## Finding the biaxial strain in the (001) plane that gives Al8Se5S3 (Pm) the mean nearest-neighbour distance we want

Our goal here is a mean nearest-neighbour distance of 2.391 Å for Al8Se5S3 (Pm), within 0.001 Å. We vary the biaxial strain in the (001) plane and calculate each setting with PBE+D3(BJ) in the unnamed plane-wave code. Here the calculations cover 0, +0.8, +1.6 and +2.4 % and no other settings.

We begin with +0.8 %, which gives 2.383 Å. Right now we are too low. Here the physics helps: stretching a crystal usually moves its atoms apart. That points us to +2.4 %, which gives 2.399 Å. A straight line through the last two runs hits the target at about +1.60 %. The nearest setting we can use is +1.6 %, and it gives 2.391 Å. We are within the tolerance now, so we can stop. In total it takes three runs.

Let's put every run in one table, in the order we made them.

| strain (%) | mean nearest-neighbour distance (Å) |
|---|---|
| 0.8 | 2.383 |
| 2.4 | 2.399 |
| 1.6 | 2.391 |